The goal is to find the thickness of a film with (11-20) faces that gives WN (WC type) a mean nearest-neighbour distance of 2.123 Å, within 0.003 Å. Calculations with SevenNet-l3i5 in SevenNet are used for this. We were limited to runs at 5.7, 8.6, 11.5 and 14.3 Å.

The first calculation is at 11.5 Å. The result is 2.146 Å.

The result is above the target. With only one run, the direction is not yet known. A second run at 14.3 Å gives 2.147 Å.

The value moved away from the target. I therefore switched to the other side, to 8.6 Å. The result is 2.121 Å.

The target of 2.123 Å is met within the tolerance. The search took three runs.